# Screening films that contain calcium by electron affinity

Which of 9 films that contain calcium has an electron affinity of 1.50 eV, within 0.10 eV? To answer this, PBE calculations in GPAW were run for one candidate at a time.

Each candidate's band gap, as obtained in earlier calculations, is given in the following table.

```
candidate,crystal structure,film,band gap (eV)
CaMgH4(100),P2_1/m,5.8 Å,2.817
Ca3Pb2Br10(001),–,"11 Å, Pb at the surface",3.049
BaCaF4(11-20),R-3m,4.2 Å,5.718
CaHfTeO2(100),I4mm,7.6 Å,1.099
CaMgZnO3(001),–,"9 Å, Ca at the surface",1.343
CaF2(111),fluorite,6.4 Å,6.504
CaCd2As2(11-20),P-3m1,6.7 Å,0.196
CaMgAl4Si4(11-20),–,"8 Å, Mg at the surface",0.146
Ca2ClF3(111),–,"13 Å, Cl at the surface",5.516
```

Earlier data on films that contain calcium linked a larger band gap with a smaller electron affinity in most cases. This relation, limited to films that contain calcium, directed the search.

1. The first calculation, for Ca3Pb2Br10(001), returned 3.10 eV.
2. Since the value exceeded the target, CaF2(111) was chosen for its larger band gap of 6.504 eV. Its result was 1.48 eV.

With this result inside the tolerance, the crystal was identified and no further candidates were examined. The search used two runs.